**Share of S replaced by As needed to reach a target distance to the site's neighbours in Cs2S3 (Cmc2_1)**

We look for the share of S replaced by As at which the distance to the site's neighbours of Cs2S3 (Cmc2_1) equals 2.1875 Å, allowing a tolerance of 0.0002 Å. The answer comes from calculations with PBEsol in GPAW 26.7.0. For this question, results exist at 0, 5.56, 8.33 and 16.67 % only.

A first calculation at 0 % yields 2.0902 Å.

Run one used an extreme setting and fell short of the target. With only one direction left to try, 8.33 % came next and gave 2.1874 Å. This is within the tolerance, so the search ends here.